### The mean nearest-neighbour distance of HfSeS (P-3m1) and the biaxial strain in the (0001) plane that delivers it

We set out to find which biaxial strain in the (0001) plane gives HfSeS (P-3m1) a mean nearest-neighbour distance of 2.626 Å, within 0.002 Å, by calculating with PET-MAD-S 1.6+D3(BJ) in UPET. The calculations can only be run at a fixed set of settings, however: -1.5, 0, +1.5 and +3 %.

Starting at +1.5 %, we obtain 2.614 Å.

At this point the value is too low. It is well established that stretching a crystal usually moves its atoms apart, so +3 % is the sensible next step. It gives 2.626 Å. This falls within the tolerance of the target, and the search ends after two runs.